We have 9 sheets that contain lead and want the one whose ionisation energy is 7.49 eV, give or take 0.10 eV. Each candidate is calculated separately with HSE06@PBE in GPAW 26.7.0. The crystal structures were relaxed beforehand with rev-vdW-DF2, not with the method used for these values.

Earlier calculations give the following band gaps for the candidates:

\begin{tabular}{lrr}
\hline
candidate & form & band gap (eV) \\
\hline
SnPbO2 & single layer & 3.40 \\
PbCl2 & parallel, Cl over Cl & 4.01 \\
GePbO2 & 2 layers & 2.85 \\
PbSe & 4 layers & 1.35 \\
PbBr2 & parallel, Br over a deeper Br & 3.45 \\
PbC2O4 & 2 layers & 4.35 \\
SnPbBr4 & single layer & 3.06 \\
PbBrF & single layer & 3.97 \\
BaSn2PbF8 & single layer & 5.43 \\
\hline
\end{tabular}

For sheets that contain lead, previous results suggest that the band gap and the ionisation energy tend to rise together. So a candidate with a larger band gap is likely to have a higher ionisation energy as well. First up is PbBrF, with an ionisation energy of 7.84 eV. We are above the target, so I chose PbBr2, which has a smaller band gap (3.45 eV). The calculation gives 7.48 eV. So this crystal is the one, found after two runs.